At which biaxial strain in the (001) plane does the volume per atom of ZrHf2TiO8 (P-42m) reach 10.42 Å³, within 0.01 Å³? Calculations with PET-OMAD-S in UPET 0.3.1 answer this. The choice of setting is limited to -1.5, -1, -0.5 and 0 %.

Start at 0 %. The result is 10.60 Å³. The current value is too high. Physics tells us that stretching a crystal usually gives it more volume. This points to -0.5 %, which gives 10.54 Å³. The last two runs give a straight line. It reaches the target at about -1.50 %. We run at -1.5 %, the nearest setting, and get 10.42 Å³. The result is close enough to 10.42 Å³. The search ends after three runs.